The aim here is to find the pressure at which the band gap of CuBiSbCl (P3m1) reaches 0.43 eV, within 0.01 eV. The calculations use PBE+D3(BJ) in GPAW. Only the settings 0, 0.5, 1 and 2 GPa were available for the calculations.

The first run, at 0 GPa, gives 0.48 eV.

Because the starting setting was already at the edge of the range, a result that is too high leaves the search with only one direction to move in. Trying 0.5 GPa next gives 0.43 eV. That is close enough to the target of 0.43 eV, and the search stops after two runs.